Searching crystals of four elements for a target Young's modulus

The aim is to find, among 12 crystals of four elements, a crystal whose Young's modulus comes to 159 GPa within 5 GPa. The Young's modulus of one candidate at a time is calculated with PET-MAD-S 1.6 in UPET. The table below shows the mean nearest-neighbour distance of every candidate, as known from earlier calculations.

```
candidate	mean nearest-neighbour distance (Å)
Mg2MoN2F (P-6m2)	1.98
BeGeAsP (I2_12_12_1)	2.25
ScAl2GaS6 (R3)	2.40
LiCdAu2Pt4 (Pmmm)	2.78
CaCuAuSn2 (P2/c)	2.75
In5SbAs2P2 (Imm2)	2.63
Al2In3Sb3As2 (Imm2)	2.65
Ta3V3GaGe (R3)	2.54
TiTa2NbAl12 (Pmmm)	2.71
K2Pb2SbP (P3m1)	3.04
InCuAgAu (P3m1)	2.74
SrZrPt2Bi2 (R3m)	2.80
```

The choice of candidates followed a trend seen in earlier results for crystals of four elements, where a larger mean nearest-neighbour distance mostly comes with a lower Young's modulus. A first calculation, for InCuAgAu, returns 56 GPa. That result is too low, so the next candidate is a crystal with a smaller mean nearest-neighbour distance: BeGeAsP, whose mean nearest-neighbour distance is 2.25 Å. It gives 135 GPa. Drawing a straight line through the two most recent results places the target near a mean nearest-neighbour distance of 2.10 Å. The nearest remaining candidate is Mg2MoN2F (1.98 Å), which yields 162 GPa. That result matches the target of 159 GPa, so this crystal is the one that was sought.